For Ag (P6_3/mmc), we seek the pressure that yields a c-axis Drude plasma energy of 9.14 eV to within 0.01 eV, by means of PBEsol calculations in the unnamed code. No settings other than 0, 2.5, 5 and 7.5 GPa were included in the calculations.

At 0 GPa, the first run returns 9.00 eV.

Because the first run, performed at the limiting setting, fell short of the target, the search is confined to one side, and 5 GPa is evaluated next, yielding 9.14 eV.

The result agrees with 9.14 eV to within the tolerance, so the search ends here, after two runs in total.